We look for the pressure at which the volume per atom of Zn4TeS3 (Cm) reaches 21.68 Å³, within 0.09 Å³, and answer this with Stillinger-Weber calculations in LAMMPS 22 Jul 2025. At present the workflow accepts just the settings 0, 2, 4, 6 and 8 GPa.

Our first run uses 0 GPa and returns 22.20 Å³. The current value is too high, and pressure lowers the volume per atom. The next run therefore uses 4 GPa and returns 21.23 Å³. A straight line through the last two runs reaches the target at about 2.1 GPa. The nearest available setting is 2 GPa, and it gives 21.69 Å³. This falls within the tolerance, which completes the search in three runs.

We list the runs from this report in the table below, keeping the order in which they were made.

| pressure (GPa) | volume per atom (Å³) |
|---|---|
| 0 | 22.20 |
| 4 | 21.23 |
| 2 | 21.69 |